At what strain along [1-100] under uniaxial stress does the mean nearest-neighbour distance of TaNbP2 (P-6m2) come to 2.5329 Å within 0.0008 Å? I determined this with PBE calculations in the unnamed plane-wave code. The available runs cover -3, -2, -1 and 0 % and nothing in between.

Starting at 0 %, I obtain 2.5440 Å. At this point the value was too high, and it is known that stretching a crystal usually moves its atoms apart. Following that, I tried -1 %, which gave 2.5383 Å. By a linear estimate from the last two runs, the target lies near -1.9 %. I run the closest available setting, -2 %, and get 2.5326 Å. That is close enough, so no further runs were needed.